The aim is to find, among 13 crystals that contain tin, one with an effective electron mass of 0.582 mₑ to within 0.020 mₑ. Each candidate is calculated in turn with r2SCAN in GPAW. Earlier calculations give the band gap of each candidate:

```
candidate      structure  band gap (eV)
SnSeS                 Cc           1.94
CaSnN2              R-3m           0.59
HfZn2SnO6             R3           3.39
Cs2SnPbBr2Cl4     I4/mmm           1.30
SnP2H5CI3           Amm2           1.32
SiSn            wurtzite           0.46
Cs2SnBr2Cl4       I4/mmm           2.52
SnPbCl2F2           P4mm           2.89
SnSiO4               I-4           4.07
GeSnS4               I-4           2.61
Si5GeSn2            Cmm2           0.40
BaTi2SnO6           Amm2           1.98
ZnCu2SnSeS3           C2           0.39
```

The choice is guided by earlier results for crystals that contain tin: where the band gap is larger, the effective electron mass is mostly larger as well. The calculation for SiSn, the first candidate, yields an effective electron mass of 0.129 mₑ. The value is short of the target, so we pick SnPbCl2F2, whose band gap is larger at 2.89 eV. The calculation gives 0.449 mₑ. A linear estimate from the last two results gives a band gap of about 3.90 eV. The closest remaining candidate is SnSiO4, at 4.07 eV, which yields 0.577 mₑ. The result is close enough to 0.582 mₑ, and this crystal completes the search.